# The ionisation energy of films with (11-20) faces: a search for a set value

We look for an ionisation energy of 6.8 eV, within 0.1 eV, among 13 films with (11-20) faces. Each candidate is calculated separately. The method is HSEsol, the unnamed program. We did not relax the structures again. They had been relaxed with PBEsol before. Below is the band gap of each candidate, as found in earlier calculations.

\begin{tabular}{lrrr}
\hline
candidate & crystal structure & film & band gap (eV) \\
\hline
GaAlN2(11-20) & R3m & 4.7 Å & 2.6 \\
Y3AlN4(11-20) & R-3m & 8.3 Å & 1.4 \\
Zn3Hg2S5(11-20) & R3m & 3.9 Å & 3.0 \\
Lu2Tl5Bi3Te10(11-20) & – & 11 Å, Lu at the surface & 0.8 \\
InAgO2(11-20) & R-3m & 9.8 Å & 1.7 \\
In2TlP3(11-20) & P3m1 & 4.2 Å & 2.2 \\
Al4SbAsP2(11-20) & R3m & 10.0 Å & 0.9 \\
Ga4Sb2AsN(11-20) & – & 8 Å, N at the surface & 0.6 \\
Mg3ZnO4(11-20) & R-3m & 7.5 Å & 2.8 \\
Ga2In3As2P3(11-20) & R3m & 8.2 Å & 1.7 \\
Pb5TeSeS3(11-20) & R3m & 6.4 Å & 1.0 \\
MgZn3O4(11-20) & R3m & 6.4 Å & 3.3 \\
YAlO3(11-20) & R-3c & 10.5 Å & 5.7 \\
\hline
\end{tabular}

Earlier results hold a useful hint for films with (11-20) faces. Those with a larger band gap tend to have a higher ionisation energy. So the band gap guides the search. First we calculate Al4SbAsP2(11-20). Its ionisation energy is 5.4 eV. This lies below the target. So we move to a larger band gap. Mg3ZnO4(11-20) has 2.8 eV and gives 5.5 eV. This is too low. So we pick a crystal with a larger band gap: YAlO3(11-20), with 5.7 eV. It gives 7.6 eV. The value is above the target. Next comes MgZn3O4(11-20), whose band gap is smaller at 3.3 eV. The result is 6.8 eV. The result is close enough to 6.8 eV, and the search stops here.